One by one, 13 nitrogen interstitials are calculated with PET-OMat-S in UPET, with the goal of finding a defect formation energy of -3.188 eV within 0.300 eV.

The maximum shift of a host atom of every candidate is already known from earlier calculations and is collected below.

| candidate | crystal structure | defect | max. shift of a host atom (Å) |
|---|---|---|---|
| ScInN2 | Amm2 | N interstitial, cell of 25 atoms | 0.6 |
| Hf3N2 | R-3m | N interstitial, cell of 36 atoms | 0.1 |
| Sc4InN5 | R-3m | N interstitial, cell of 31 atoms | 0.6 |
| ZrSi2 | Fddd | N interstitial, cell of 37 atoms | 0.3 |
| NbC | I4/mmm | N interstitial, +1.6% biaxial strain in the (001) plane, cell of 33 atoms | 0.3 |
| TiNbC | P3m1 | N interstitial, cell of 28 atoms | 0.2 |
| Al5CuWMo | Cmmm | N interstitial, +1.5% biaxial strain in the (110) plane, cell of 33 atoms | 0.2 |
| YSc3AlN5 | Cm | N interstitial, cell of 31 atoms | 0.7 |
| FeNiB2 | C2/m | N interstitial, cell of 25 atoms | 0.3 |
| Ta5Si3 | P6_3/mcm | N interstitial, cell of 33 atoms | 0.1 |
| In2Co3S2 | R-3m | N interstitial, cell of 29 atoms | 0.5 |
| MnPt5P | P4/mmm | N interstitial, cell of 29 atoms | 0.2 |
| Fe3Ge | Cu3Au type | N interstitial, cell of 33 atoms | 0.1 |

For nitrogen interstitials, earlier results indicate that the defect formation energy is mostly higher where the maximum shift of a host atom is larger. This relation helps in choosing which candidate to try.

The first candidate is the N interstitial in ScInN2, and its defect formation energy comes out as 3.096 eV.

Being above the target, this result leads us to the N interstitial in Hf3N2, which has a smaller maximum shift of a host atom of 0.1 Å. The calculation returns -3.469 eV.

Since this result falls within the tolerance, this is the crystal that was sought, found after two runs.